At what share of Se replaced by Te does the lattice parameter a of Zn2Cd2SeS3 (P3m1) reach 4.1117 Å, to within 0.0040 Å? We answer this with calculations using Stillinger-Weber in LAMMPS 22 Jul 2025. It should be borne in mind that the computations are limited to 0, 33.3, 66.7 and 100 %.

The first run, at 66.7 %, gives 4.0862 Å. The result falls short of the target, and one run gives no sense of direction, so the next trial is at 0 %. It returns 4.0323 Å.

A linear estimate from the last two runs puts the target at roughly 98 %. The nearest setting we can use is 100 %, and there the result is 4.1095 Å. This is within the tolerance, so the search stops here.